At what strain along [1-100] under uniaxial stress does the volume per atom of ZnCdTeSe (P3m1) reach 29.100 Å³, to within 0.030 Å³? This is answered with a series of PBE calculations in GPAW. The permitted settings are fixed at -4.5, -3, -1.5 and 0 %, and no other values can be requested.

The first run, at -1.5 %, gives 29.269 Å³. At this point the result is too high. It is known that stretching a crystal usually gives it more volume, so the search moves to -3 %, obtaining 29.090 Å³.

This lies within the tolerance, so the search ends. Interpolated between runs, the exact value of 29.100 Å³ corresponds to about -2.92 %.